To determine the thickness of a film with (010) faces at which TiNbAl6 (C2/m) attains a density of states near the Fermi level of 0.81 states/eV per atom, within 0.02 states/eV per atom, a series of PBE calculations was carried out in GPAW 26.7.0. Calculations are available only at 3.8, 5.8, 7.7 and 9.6 Å, so the search is confined to these settings.

At 7.7 Å, the initial run yields 0.64 states/eV per atom. This is too low, and a single run does not show in which direction to move, so a second calculation is made at 9.6 Å. It gives 0.62 states/eV per atom.

The last step went in the wrong direction, so the next calculation is made on the other side, at 3.8 Å. It gives 0.93 states/eV per atom. With the target enclosed by the runs at 3.8 Å and 7.7 Å, the search continues at 5.8 Å, where the value is 0.80 states/eV per atom. This lies within the tolerance, and the search ended there.